# A search among crystals of four elements for a chosen minimum direct gap

We look among 14 crystals of four elements for one with a minimum direct gap of 1.745 eV, within 0.100 eV. The minimum direct gap is calculated with PBEsol in Quantum ESPRESSO 7.5, one candidate after another. The following table gives the mean nearest-neighbour distance for each candidate. All values come from earlier calculations.

\begin{tabular}{lr}
\hline
candidate & mean nearest-neighbour distance (Å) \\
\hline
SiGeN2O (P2\_1) & 1.70 \\
ScAlInN3 (Imm2) & 2.12 \\
Cs2BaSnI6 (P4/m) & 3.31 \\
TiSiGe2O8 (Cmmm) & 1.84 \\
AlGa2SbAs2 (Imm2) & 2.50 \\
ScZn2Se3F (P-6m2) & 2.48 \\
MgBeHgS3 (P3m1) & 2.29 \\
Li2MgC2O6 (R-3) & 1.49 \\
Ba2SrTi3O9 (P4/mmm) & 2.13 \\
Na6LiCuS4 (C2/m) & 2.48 \\
Ca2TaAlO6 (P4/mmm) & 2.03 \\
Li2TiMoO6 (R3) & 1.86 \\
Ba2CdHgTe4 (Pmn2\_1) & 2.94 \\
Al2InBN4 (Cm) & 1.76 \\
\hline
\end{tabular}

Earlier results for crystals of four elements show that those with a larger mean nearest-neighbour distance mostly have a smaller minimum direct gap. We use this to guide the choice among the candidates.

1. Starting with Cs2BaSnI6, we obtain a minimum direct gap of 1.563 eV.
2. This is too low, so the next candidate should have a smaller mean nearest-neighbour distance. We take Ba2CdHgTe4, with a mean nearest-neighbour distance of 2.94 Å, and obtain 0.878 eV.
3. For Ba2CdHgTe4 the value has moved the wrong way, although the mean nearest-neighbour distance suggested otherwise. This is a reminder that the mean nearest-neighbour distance is only a rough guide, and the search continues. To raise the value, the next candidate is ScZn2Se3F, with a smaller mean nearest-neighbour distance, namely 2.48 Å. Its result is 1.225 eV.
4. A straight line through the last two results puts the target at a mean nearest-neighbour distance of about 1.79 Å. Of the candidates left, Al2InBN4 comes nearest, at 1.76 Å, and it gives 1.790 eV.

The result agrees with the target within the tolerance, so the search ends with this crystal.